At what pressure does the density of states near the Fermi level of TiCu (WC type) come to 0.948 states/eV per atom? A result within 0.005 states/eV per atom is accepted, and each run is made with SCAN in GPAW. The crystal structures had been relaxed with PBEsol before these calculations were made. It is assumed that runs are possible at 0, 2.5, 5, 7.5 and 10 GPa and at no other settings.

First, the calculation is carried out at 7.5 GPa. The result is 0.931 states/eV per atom. The value falls short of the target, but one run does not show which way to go. A further run at 10 GPa is made, and 0.907 states/eV per atom is obtained.

A straight line through the last two runs reaches the target at about 5.7 GPa. The nearest available setting is 5 GPa, which gives 0.958 states/eV per atom. The target 0.948 states/eV per atom lies between the results for the neighbouring settings 5 GPa and 7.5 GPa, but neither result falls within the tolerance. The closest is obtained with 5 GPa, namely 0.958 states/eV per atom. A straight line between the two results reaches the target at about 5.9 GPa.